Matching a desired density within crystals of space group Pmn2_1

To find which of 13 crystals of space group Pmn2_1 has a density of 7.0 g/cm³ within 0.2 g/cm³, calculations with PET-OMat-S in UPET 0.3.1 were carried out candidate by candidate. The candidates are listed below together with their known mean atomic mass.

\begin{tabular}{lr}
\hline
candidate & mean atomic mass (u) \\
\hline
TiV2WO10 & 35.26 \\
Al2SeS & 41.25 \\
MnFeP2 & 43.18 \\
Ga2PN & 46.11 \\
TiNiGe2 & 62.95 \\
NiPdSn2 & 100.63 \\
PdPtSi2 & 89.42 \\
TiPdGe2 & 74.89 \\
AlTlAsP & 84.31 \\
Ti2CoAuP2 & 68.93 \\
AlCoAgSb & 78.89 \\
NiPtGe2 & 99.76 \\
Pd2GeSn & 101.05 \\
\hline
\end{tabular}

For crystals of space group Pmn2_1, earlier results indicate that the density is mostly higher where the mean atomic mass is higher. This was taken into account when the candidates were chosen.

The first candidate is AlCoAgSb, whose density was calculated as 7.6 g/cm³. The target having been exceeded, TiPdGe2 was chosen for its lower mean atomic mass of 74.89 u. Its calculation gave 7.6 g/cm³. Too high a result led to the choice of a crystal with a lower mean atomic mass, namely Ti2CoAuP2 (68.93 u), which yielded 8.1 g/cm³. Contrary to expectation, the result for Ti2CoAuP2 lies further from the target, so the mean atomic mass alone is not decisive. Further candidates were then calculated. As the value exceeded the target, TiNiGe2, whose mean atomic mass is lower at 62.95 u, was calculated next and gave 7.0 g/cm³. The search was accordingly concluded, this crystal being the one that was looked for.